Our question is which of 11 crystals that contain scandium has a longitudinal speed of sound of 6.0 km/s, allowing a tolerance of 0.2 km/s. We calculate the longitudinal speed of sound with PET-OMAD-S in UPET, one candidate after another.

To guide the search, we use the mean atomic mass, which is already known for every candidate and is listed in the following table.

| candidate | structure | mean atomic mass (u) |
|---|---|---|
| YSc6InN8 | C2/m | 36.59 |
| Sc2GeS4 | Cmme | 41.54 |
| Sc3AlGaN5 | Cm | 30.16 |
| YSc3S4 | Pm-3m | 44.00 |
| LaSc4InN6 | C2/m | 43.13 |
| ScAl3N4 | Cm | 22.74 |
| YSc2Al2N5 | R3m | 30.28 |
| YScS2 | P4/mmm | 49.50 |
| ScIn3 | Cu3Au type | 97.35 |
| Sc3InN | Pm-3m | 52.74 |
| Sc3Al3Ga2As8 | Cmm2 | 59.66 |

We can let earlier results guide the search. Among crystals that contain scandium, those with a higher mean atomic mass have mostly shown a lower longitudinal speed of sound.

For Sc3Al3Ga2As8, the first candidate, the result is 4.5 km/s. This is too low, so we next try a crystal with a lower mean atomic mass: LaSc4InN6, whose mean atomic mass is 43.13 u. It gives 6.9 km/s. A linear estimate from the last two results gives a mean atomic mass of about 49.33 u. The closest remaining candidate is YScS2, at 49.50 u. The result is 6.1 km/s. With this result we have found the crystal we were after, and no further calculations are needed. In total, the search for 6.0 km/s took three runs.